The task is to find the strain along the line at right angles to a shortest lattice vector under uniaxial stress for which the minimum direct gap of As (single layer) equals 0.248 eV, allowing 0.010 eV. Runs are done with PBEsol in VASP. The available settings are 0, +1, +2 and +3 %. No runs are possible between or beyond them.

First run at 0 %: 0.149 eV. A value below the target at the end of the range leaves only one direction open. The run with +1 % comes next and gives 0.242 eV. Inside the tolerance, so search finished. Total: two runs.